The question was at which strain along [1-100] under uniaxial stress the uniaxial stress of Al3AsP2 (P3m1) reaches -1.9 GPa, within 0.2 GPa. It was answered by calculations with PBE in the unnamed plane-wave code. The settings at which runs are possible are limited to -1.5, -0.75, +0.75 and +1.5 %.

The search was started at +0.75 %, where 0.9 GPa was obtained. So far the value is too high. The next setting, -1.5 %, was picked on the side indicated by the fact that more stretching needs more tensile stress, and it gave -1.8 GPa. The target of -1.9 GPa is met within the tolerance, so no further runs were needed.